## Searching over the biaxial strain in the (0001) plane for a wanted density of Nb7Ni6 (R-3m)

Which biaxial strain in the (0001) plane gives Nb7Ni6 (R-3m) a density of 8.499 g/cm³? A result within 0.020 g/cm³ counts as a hit. Runs are made with PBE in GPAW. Only a fixed set of settings is available. These are 0, +1, +2 and +3 %.

We start at 0 %. The result is 8.820 g/cm³. So far the result is too high. Since stretching a crystal usually lowers its density, we move to +1 %. The result is 8.713 g/cm³.

Draw a straight line through the last two results. It meets the target near +3.0 %. The closest setting we can use is +3 %, which gives 8.508 g/cm³. The result agrees with 8.499 g/cm³ within the tolerance. The search ends after three runs.